For YbGePCl (R3m), the question is which biaxial strain in the (0001) plane gives a minimum direct gap of 1.22 eV, within 0.02 eV. Calculations with rev-vdW-DF2, run in VASP, are used to answer it. The runs were limited to -0.8, 0, +0.8 and +1.6 %, and any answer has to be chosen from among these settings.

We begin at 0 %, where the calculation gives 1.35 eV. Too high so far. A second point is needed to see the direction, and the run at +0.8 % gives 1.22 eV. This meets the target within the tolerance, and the search stops after two runs.